## Screening films that contain sodium for a target electron affinity

The aim is to find which of 12 films that contain sodium has an electron affinity of 3.57 eV, within 0.10 eV. The electron affinity is calculated with PBE0@PBE in GPAW, one candidate at a time. The calculations start from structures that had previously been relaxed with PBE.

The band gap of each candidate is already known from earlier calculations and is listed in the table below.

| candidate | crystal structure | film | band gap (eV) |
|---|---|---|---|
| Na2Bi2TeS3(010) | Cm | 6.3 Å | 1.811 |
| NaYS2(11-20) | R-3m | 6.0 Å | 3.642 |
| NaLuO2(001) | I4_1/amd | 10.1 Å | 5.160 |
| Na2Te(010) | Pnma | 9.6 Å | 3.023 |
| Cs3Na6B3Se2O7(100) | – | 9 Å, Se at the surface | 3.441 |
| NaLaSeO(11-20) | R3m | 16.0 Å | 3.246 |
| Na2LiGaAs2(110) | Cmce | 4.6 Å | 2.105 |
| Na3PSe4(001) | P-42_1c | 11.2 Å | 3.206 |
| KNaTe(001) | Pnma | 14.1 Å | 3.193 |
| Na4ZrCO6(100) | C2 | 4.7 Å | 4.639 |
| NaH(110) | rock salt | 6.8 Å | 4.558 |
| NaSbO3(10-11) | R-3 | 13.5 Å | 4.218 |

Earlier results for films that contain sodium show that those with a larger band gap mostly have a smaller electron affinity. This trend guides the choice of the next candidate. The search starts with NaLaSeO(11-20). Its calculated electron affinity is 1.67 eV. The result lies below the target, so the next choice is Na2Bi2TeS3(010), with a smaller band gap of 1.811 eV. This gives 3.64 eV. That value is close enough to the target of 3.57 eV, so this crystal is the one sought.